### Finding the share of Ta replaced by Ti that gives Ta (bcc) a chosen mean nearest-neighbour distance

At which share of Ta replaced by Ti does the mean nearest-neighbour distance of Ta (bcc) reach 2.820 Å, within 0.003 Å? Calculations with PBE in VASP 6.6.1 answer this. Calculations are available only at 0, 25, 50, 75 and 100 %.

At 25 %, the first run gives 2.858 Å. Too high, but a single run gives no direction. A second run at 50 % gives 2.833 Å.

Continuing in the same direction, a run at 75 % gives 2.827 Å. Since the last step fell short, the search moves on to 100 %, which gives 2.814 Å. Between 75 % and 100 % no further setting exists, although the target of 2.820 Å falls between their results. Neither is close enough. 100 % comes closest, at 2.814 Å, and a straight line through both results reaches the target at roughly 88 %.